On the dependence of the lattice parameter a of Zr3VO8 (Pm-3m) on pressure

This section determines the pressure at which Zr3VO8 (Pm-3m) attains a lattice parameter a of 4.9626 Å, within 0.0020 Å, using PBEsol calculations carried out in VASP. Calculations are available at 0, 2, 4 and 8 GPa and at no other settings.

The search opens with a run at 8 GPa, which gives 4.9401 Å. With the current result too low, the next step follows from the fact that pressure usually shortens the lattice parameters. That step is 4 GPa, and its value is 4.9637 Å. With this result inside the tolerance, the search stops here, having taken two runs. An interpolation between the runs places the exact value of 4.9626 Å at about 4.19 GPa.